Among 11 crystals that contain nitrogen, I search for a band gap of 0.78 eV within 0.08 eV, using MS2 in GPAW for one candidate after another. The mean nearest-neighbour distance of each candidate is known from earlier calculations and is listed below.

| candidate | structure | mean nearest-neighbour distance (Å) |
|---|---|---|
| ScN | P6_3/mmc | 2.146 |
| Be2GaN2Cl | P-6m2 | 1.905 |
| GaBN2 | P3m1 | 1.656 |
| Hf3CN2 | P-3m1 | 2.266 |
| Hf3N4 | Fd-3m | 2.108 |
| GaAl3N4 | Pm-3m | 2.052 |
| InBN2 | P-4m2 | 1.774 |
| ScAl2InN4 | P4mm | 2.016 |
| LuN | rock salt | 2.355 |
| ZrN | rock salt | 2.283 |
| GaAlN2 | P4/mmm | 2.077 |

In earlier results for crystals that contain nitrogen, the band gap mostly falls as the mean nearest-neighbour distance rises, so a larger mean nearest-neighbour distance points to a smaller band gap. I picked candidates on that basis.

For GaAl3N4, the first candidate, I get 2.07 eV.

That is too high, so I take a crystal with a larger mean nearest-neighbour distance next: LuN, with 2.355 Å. It gives 0.00 eV.

The last two results, joined by a straight line, suggest a mean nearest-neighbour distance of about 2.241 Å. I take Hf3CN2 (2.266 Å) as the nearest candidate left and get 0.00 eV.

The result is too low. I move to a smaller mean nearest-neighbour distance and try GaAlN2 (2.077 Å), which gives 1.33 eV.

A linear estimate gives a mean nearest-neighbour distance of about 2.155 Å. The nearest remaining candidate is ScN with 2.146 Å, and its result is 0.79 eV.

So this crystal is the one I was looking for, found after five runs.